The goal is a transverse strain of 0.185 % for Mo2TeSe3 (P3m1), within 0.020 %. We look for the strain along [11-20] under uniaxial stress that gives it. The runs use PBE+D3(BJ) in VASP. There are runs at -1, -0.5, +0.5 and +1 %. Those are the only settings we can use.

First try: -0.5 %. That gives 0.095 %.

Right now we are too low. From physics, a crystal that is stretched in one direction usually shrinks across it. So the next run should use -1 %. That run gives 0.185 %.

This is close enough to 0.185 %. We are done, after two runs.